## On the strain along [001] under uniaxial stress required for a given mean nearest-neighbour distance in PbO2 (rutile)

At which strain along [001] under uniaxial stress does the mean nearest-neighbour distance of PbO2 (rutile) reach 2.2071 Å, within 0.0010 Å? This was determined by PBE calculations in VASP 6.6.1. Only the following settings can be computed: -3, -2, -1 and 0 %.

The search begins at -1 %, where the result is 2.1980 Å. The result up to this point is too low. Given that stretching a crystal usually moves its atoms apart, the setting 0 % is taken next, and it gives 2.2068 Å. This agrees with the target of 2.2071 Å within the tolerance, and the search ends after two runs.